Matching a prescribed mean nearest-neighbour distance within crystals that contain carbon

This section identifies which of 9 crystals that contain carbon has a mean nearest-neighbour distance of 1.923 Å, within 0.020 Å. The mean nearest-neighbour distance is calculated for one candidate at a time with PBEsol in the unnamed code.

The mean atomic mass of each candidate is already known and is listed below.

| candidate | structure | mean atomic mass (u) |
|---|---|---|
| MoSiC2 | R3m | 37.01 |
| Hf4C3N | Pm-3m | 95.50 |
| Mg2C3 | C2/m | 16.93 |
| SiC | zinc blende | 20.05 |
| Zr4C3N | Pm-3m | 51.87 |
| VSiC2 | P3m1 | 25.76 |
| WSiC2 | R3m | 58.99 |
| GeC | P6_3mc | 42.32 |
| Si4GeC5 | P3m1 | 24.50 |

For crystals that contain carbon, previous results show a larger mean nearest-neighbour distance in most cases where the mean atomic mass is higher. This relation directs the search.

The search begins with GeC, whose mean nearest-neighbour distance comes out as 1.975 Å. A result above the target calls for a crystal with a lower mean atomic mass. The next candidate, MoSiC2 (37.01 u), gives 1.923 Å. The result matches the target of 1.923 Å within the tolerance, so this is the crystal that was looked for.